This search determines the pressure that brings the lattice parameter c of SrHfTi2O6 (R32) to 13.114 Å, within 0.010 Å. Calculations use SevenNet-0 and are performed in SevenNet. Runs are available only at the following settings: 0, 1.5, 3 and 6 GPa.

At 6 GPa, the calculated value is 12.942 Å.
The current result is too low. It is known that pressure usually shortens the lattice parameters. Accordingly, 1.5 GPa is chosen next. Result: 13.150 Å.
The target lies between the results at 1.5 GPa and 6 GPa. The next run is at 3 GPa, which lies between them, and gives 13.077 Å.
Result of the search: no suitable setting. The target value 13.114 Å lies between the results for the neighbouring settings 1.5 GPa and 3 GPa. Of these, 1.5 GPa is closer, at 13.150 Å. Interpolating linearly between them places the target near 2.2 GPa.